Tuning the minimum direct gap of CdPbSeS (R3m) by strain along [0001] under uniaxial stress

We search for the strain along [0001] under uniaxial stress that brings the minimum direct gap of CdPbSeS (R3m) to 0.764 eV. The tolerance is 0.007 eV. All runs use PBEsol in Quantum ESPRESSO 7.5. We can run at -2, -1, 0, +1 and +2 %. No other settings are possible.

First run: at 0 %, the value is 0.838 eV. This lies above the target. A second run at -2 % should show which way to go. It yields 0.768 eV. This is within the tolerance of the target, 0.764 eV. The search ends here, after two runs.